We look for the strain along [100] under uniaxial stress at which Al5Ni (C2/m) has a mean nearest-neighbour distance of 2.6156 Å, within 0.0020 Å. The runs use PBE in GPAW. The set of settings for which results can be obtained is limited to -4.5, -3, -1.5 and 0 %.

At 0 %, the first run yields 2.6654 Å.

With the value too high, the next setting is chosen on the side indicated by physics: stretching a crystal usually moves its atoms apart. This gives -1.5 %, with the result 2.6506 Å.

The linear estimate from the last two runs is about -5.0 %. The next run is at the nearest setting, -4.5 %, and gives 2.6154 Å.

With 2.6154 Å at -4.5 %, the condition is fulfilled after three runs.